## Share of N replaced by As as a route to a target Debye temperature in BN (zinc blende)

For BN (zinc blende), the aim is a Debye temperature of 971 K, within 60 K, and the share of N replaced by As needed for it is sought through calculations with PBEsol in VASP 6.6.1. Runs could be performed at 0, 25, 50, 75 and 100 % and at no other settings.

To begin with, a run at 25 % gives 1227 K.

Since the value is too high and a single run gives no direction, a second one follows at 75 %, yielding 782 K.

The last two runs, joined by a straight line, point to about 54 %. The closest available setting, 50 %, gives 932 K.

Since this is within the tolerance of the target value, the search was complete after three runs.

All of the runs just described appear in the table below, arranged in the order they were performed.

| share replaced (%) | elastic Debye temperature (K) |
|---|---|
| 25 | 1227 |
| 75 | 782 |
| 50 | 932 |